The question is which number of layers gives MoTe2 (P6_3/mmc) a minimum direct gap of 1.122 eV, within 0.004 eV. It was answered by calculations with LDA in Quantum ESPRESSO. The geometries used here come from an earlier relaxation with rev-vdW-DF2, not with the method that produced the tabulated values. Bear in mind that we can only look at 1, 2, 3 and 4 layers, since those are the settings for which runs can be done here.

The first run, at 3 layers, gives 1.054 eV.

This falls short of the target, but a single run cannot tell which way to go. A second run at 4 layers gives 1.040 eV.

The last step went the wrong way, so the next run is at 2 layers, on the other side. It gives 1.074 eV.

That moved toward the target without reaching it. Going further, to 1 layer, gives 1.123 eV.

The search is finished: the result lies within the tolerance, reached in four runs.